It is to be determined at which share of Sc replaced by Pb the transverse speed of sound of ScSe (rock salt) is 1.670 km/s, with a tolerance of 0.030 km/s. PET-OMAD-S calculations in UPET are used for this. Runs are possible at 0, 25, 75 and 100 % and at no other settings.

A first run was made at 25 %, giving 2.219 km/s.

The result is too high. Since one run does not show which way to go, a second run was made at 75 %, giving 1.682 km/s.

As the target is reached within the tolerance, the search is stopped. Two runs were made in all.